# Selecting crystals of space group Fm-3m by elastic constant C44

For 12 crystals of space group Fm-3m, the question is which one has an elastic constant C44 of 37.6 GPa within 1.0 GPa. Runs use PBE with VASP 6.6.1, one crystal at a time. For each candidate, the volume per atom is known from earlier calculations:

| candidate | volume per atom (Å³) |
|---|---|
| Sr6BiPN2 | 27.686 |
| NaCd3 | 23.345 |
| K2NiF6 | 15.733 |
| Ba2TiPbO6 | 14.649 |
| Ca2OsH6 | 10.541 |
| Cs2NiF6 | 20.802 |
| K2AlAgCl6 | 26.037 |
| Rb2CrAgF6 | 16.819 |
| Cs2MoCl6 | 32.894 |
| Rb2PtBr6 | 34.514 |
| Cs2SnI6 | 48.567 |
| Cs2KGaF6 | 19.191 |

Within crystals of space group Fm-3m, earlier data link a larger volume per atom with a lower elastic constant C44 in most cases. This guides the choice, and the rule is not applied beyond crystals of space group Fm-3m.

The search begins with K2AlAgCl6, whose elastic constant C44 comes out at 8.2 GPa. The next candidate, Ca2OsH6, has a smaller volume per atom of 10.541 Å³ and gives 37.0 GPa. This matches the target of 37.6 GPa within the tolerance, so the crystal is the one looked for.